The task was to find the share of Al replaced by Ga that brought the band gap of AlCuO2 (P6_3/mmc) to 1.214 eV, within 0.050 eV. Each run was a PBEsol calculation done in VASP. We could only run calculations at 0, 25, 50, 75 and 100 %, so we limited the search to these settings.

Our first run was at 0 %. It gave 1.963 eV. We had started at one end of the range, and the result there was already too high. Because no setting lay further out on that side, the search could only continue in the other direction. The next run used 25 % and returned 1.690 eV. From the last two points, a straight line gave about 69 % for the target. The nearest available setting was 75 %. It gave 1.183 eV. Since this was close enough to the target of 1.214 eV, no further runs were needed.